Here 14 crystals that contain oxygen are screened for a minimum direct gap of 3.43 eV, within 0.10 eV. The minimum direct gap of each candidate is computed separately with AM05 in SIESTA 5.4.2. Earlier calculations give the formation energy of every candidate. These values are collected in the table below.

| candidate | structure | formation energy (eV/atom) |
|---|---|---|
| La2CdSiO6 | R-3 | -2.774 |
| BaSr2Sn3O9 | P4/mmm | -2.280 |
| CdSn3O4 | P3m1 | -1.088 |
| CuScO2 | R-3m | -2.374 |
| Sr2ZrPbO6 | P4/mmm | -2.483 |
| MgSnO2 | P4/nmm | -1.688 |
| Sr2TiSnO6 | Fm-3m | -2.761 |
| Na2NiO2 | Cmc2_1 | -1.187 |
| LuGaO3 | R3c | -2.690 |
| Y2CdSiO6 | R-3 | -2.784 |
| Li3Hg2SbO6 | C2/m | -1.334 |
| AgAu3O2 | R-3m | 0.107 |
| SiGeO4 | P-42_1m | -2.176 |
| La2ScAlO6 | P-6m2 | -3.387 |

Earlier results for crystals that contain oxygen point to a relation between formation energy and minimum direct gap. A higher formation energy mostly comes with a smaller minimum direct gap. The search is guided by this relation.

Y2CdSiO6 is calculated first. The result is 3.91 eV. Since the result lies above the target, a crystal with a higher formation energy is taken next: CuScO2, at -2.374 eV/atom, which gives 2.32 eV. Line through the last two results: formation energy ≈ -2.660 eV/atom. Nearest candidate left is LuGaO3 at -2.690 eV/atom. It gives 3.38 eV. This crystal is therefore the one that was sought.